Goal: a maximum zone-centre phonon frequency without LO shift of 622 cm⁻¹, within 10 cm⁻¹, among 11 crystals that contain hafnium. The maximum zone-centre phonon frequency without LO shift comes from PET-OMAD-S calculations in UPET, one candidate at a time. Earlier calculations already give the mean nearest-neighbour distance for every candidate. These values are collected in the following table.

| candidate | mean nearest-neighbour distance (Å) |
|---|---|
| HfWSi (Pnma) | 2.57 |
| HfSi4C5 (P3m1) | 1.91 |
| ZrHf2TiSi4 (Pmm2) | 2.67 |
| HfNb7N8 (Pmmm) | 2.18 |
| Hf2TaC3 (C2/m) | 2.25 |
| Hf4CN3 (C2/c) | 2.25 |
| Hf2Ge (I4/mcm) | 2.75 |
| Hf3VC2N2 (R3m) | 2.19 |
| HfTiSiGe (Pmm2) | 2.62 |
| HfSiS4 (Cmmm) | 2.34 |
| ZrHf2TiN4 (P2/m) | 2.21 |

The choice is guided by earlier results for crystals that contain hafnium. In these, crystals with a larger mean nearest-neighbour distance mostly have a lower maximum zone-centre phonon frequency without LO shift.

1. The calculation for HfSiS4, the first candidate, gives 463 cm⁻¹.
2. Since the value is too low, a smaller mean nearest-neighbour distance is needed. HfNb7N8 has 2.18 Å and gives 617 cm⁻¹.

This is the crystal that was looked for, so the search ends here.